Which share of Se replaced by Te gives InCuSeS (P1) the right mean nearest-neighbour distance

We want to find the share of Se replaced by Te at which InCuSeS (P1) has a mean nearest-neighbour distance of 2.426 Å, give or take 0.003 Å. To get there, we run r2SCAN in the unnamed code. The runs are limited to 0, 25, 50, 75 and 100 %, with nothing in between.

First try: 0 %, which gives 2.376 Å. Too low on the first try, and that was at the end of the range, so there is nothing further in that direction. We go to 25 %, which comes out at 2.392 Å. If you draw a straight line through the last two points, it reaches the target near 78 %. So we go to 75 %, the closest available, and get 2.414 Å. Good direction, so we keep going to 100 %, which gives 2.428 Å. So we're within the tolerance, and that ends the search.